Finding the biaxial strain in the (111) plane at which BP (zinc blende) reaches a target isotopically pure lattice thermal conductivity at 300 K

The isotopically pure lattice thermal conductivity at 300 K of BP (zinc blende) should come to 724.49 W/(m K), within 20.00 W/(m K). Calculations in UPET 0.3.1 with PET-MAD-S 1.6 show at which biaxial strain in the (111) plane this happens. Runs are possible only at -4.5, -3, -1.5 and 0 %.

A run at 0 % opens the search with 527.89 W/(m K).

The first run sits at an end of the available range, and its value is too low. This leaves settings on one side only. The next run uses -3 % and gives 728.09 W/(m K). At -3 %, with 728.09 W/(m K), the target of 724.49 W/(m K) is met. The search takes two runs.